Calculations with PBE in VASP are used to determine the thickness of a film with (010) faces at which the density of states near the Fermi level of WMoSi4 (Pmmn) equals 1.17 states/eV per atom, within 0.04 states/eV per atom. Runs can be performed at 3.9, 7.9, 11.8 and 15.7 Å, and at no other setting.

A first calculation at 15.7 Å gives 0.32 states/eV per atom. The first run used the extreme setting at one end of the available range, and its value was already too low. Only settings on one side of it could therefore raise the value, and the next run used 7.9 Å, which gave 0.54 states/eV per atom. Moving further in the same direction, the next run at 3.9 Å gives 1.17 states/eV per atom, since the last step was not sufficient. This lies within the tolerance of the target value, and the search ends here.